We have 9 mercury-doped crystals to choose from. We want one with a substitution energy of 1.2 eV, give or take 0.1 eV. Each candidate is calculated in turn with PET-OMat-S+D3(BJ) in UPET 0.3.1. The table below lists the distance to the site's neighbours for every candidate, taken from earlier calculations.

```
candidate   crystal structure                      defect  mean distance to neighbours (Å)
Ag3Br2Cl                P-3m1  Hg-doped, cell of 24 atoms                           2.9698
Ga2In2Se3S               P3m1  Hg-doped, cell of 32 atoms                           2.6457
GaAlP2                  P-4m2  Hg-doped, cell of 32 atoms                           2.5118
Ga4TeSe2S                P3m1  Hg-doped, cell of 32 atoms                           2.6405
AlSb                     Pa-3  Hg-doped, cell of 32 atoms                           2.8122
LaAuO2               P6_3/mmc  Hg-doped, cell of 32 atoms                           2.4730
Al2GaInP4                  Pm  Hg-doped, cell of 32 atoms                           2.4964
ZnO               zinc blende  Hg-doped, cell of 32 atoms                           2.2546
GaInSe2                 P-6m2  Hg-doped, cell of 32 atoms                           2.7024
```

Earlier results for mercury-doped crystals show that those with a larger distance to the site's neighbours mostly have a lower substitution energy. We use this to guide the choice.

First candidate: Hg-doped GaInSe2. Its substitution energy is 1.0 eV. Too low. The next candidate should have a smaller distance to the site's neighbours. We choose Hg-doped Ga2In2Se3S, whose distance to the site's neighbours is 2.6457 Å, and get 1.2 eV. Target met: Hg-doped Ga2In2Se3S comes out at 1.2 eV. In total we made two runs.